At what pressure does the lattice parameter a of Ti4CN3 (Pm-3m) come to 4.172 Å, within a tolerance of 0.002 Å? This is settled by calculations at the GFN1-xTB level in tblite 0.8.0. Calculations are, however, available only at 0, 2.5, 5, 7.5 and 10 GPa, so the answer must be drawn from these settings alone.

At 0 GPa, the calculation yields 4.217 Å.

Because pressure usually shortens the lattice parameters, a value that is too high indicates which side of the range to explore. The next run, at 5 GPa, yields 4.189 Å.

A linear estimate from the last two points places the target near 8.0 GPa, so the next run is at 7.5 GPa, the closest setting available. It gives 4.176 Å.

The direction was correct and the distance insufficient. A run at 10 GPa, further along, gives 4.164 Å.

The search ends without success. Settings 7.5 GPa and 10 GPa are adjacent and bracket the target of 4.172 Å, yet both results fall outside the tolerance. Of these, 7.5 GPa comes closest, giving 4.176 Å, and a straight line between the two results would meet the target at roughly 8.3 GPa.